The aim was to find, among 13 crystals that contain oxygen, one whose maximum zone-centre phonon frequency without LO shift is 451.68 cm⁻¹ to within 20.00 cm⁻¹, calculating candidates one after another with PBE in the unnamed plane-wave code. The table gives the known mean atomic mass of every candidate.

```
candidate,mean atomic mass (u)
ScPb2BiO6 (Fm-3m),76
CrAsO4 (I-4),32
InAgO (Cmme),80
In2MoO6 (P4_2/mnm),47
MgZn2Sn3O6 (P3m1),51
Ba2ZrNbO6 (Fm-3m),55
LaGaB2O6 (R3),33
SnO2 (P3_121),50
ScTaPb2O6 (Amm2),74
Ba2SrZr3O9 (P4/mmm),52
CaZn3O4 (Pm),38
SrSn2PbO6 (Fm-3m),63
HfSi2GeO8 (I-4m2),36
```

Among crystals that contain oxygen, a higher mean atomic mass has mostly gone with a lower maximum zone-centre phonon frequency without LO shift in earlier results, and this guides which candidate to try.

The search began with ScTaPb2O6, with a result of 717.00 cm⁻¹.

The result exceeds the target, so the next choice was InAgO, with its higher mean atomic mass of 80 u. It gives 453.08 cm⁻¹.

This lies within the tolerance around the target of 451.68 cm⁻¹, so this crystal is the one sought, found after two runs.